The question is which biaxial strain in the plane normal to [001] brings the pressure of SiC (wurtzite) to 5.1 GPa, with a tolerance of 0.6 GPa. It is answered with LDA calculations in the unnamed code. No runs can be made at settings other than -3, -2.4, -1.8, -1.2 and −0.6 %.

Starting at −0.6 %, the result is 2.5 GPa. The next run uses −1.2 % and gives 5.2 GPa. It was chosen because the value so far is too low and stretching a crystal lowers the pressure in it. This is within the tolerance, and the search ends here.